For Te6H2C7 (P-1), I want the biaxial strain in the (100) plane that puts the volume per atom at 20.803 Å³, within 0.020 Å³. The runs use rVV10 in the unnamed code. Runs were possible only at -1, -0.5, 0, +0.5 and +1 %, so the answer is limited to these settings.

My first run is at 0 % and yields 20.962 Å³. The last result was too high. Since stretching a crystal usually gives it more volume, the target lies toward −1 %, and that run gave 20.701 Å³. A linear estimate from the last two runs puts the target near −0.61 %, so I run at −0.5 %, the closest available setting. It gives 20.817 Å³. With this, the search is done. The result is within the tolerance, and it took three runs.

All runs mentioned so far are summarized below, in the order they were done.

```
strain (%),volume per atom (Å³)
0,20.962
-1,20.701
-0.5,20.817
```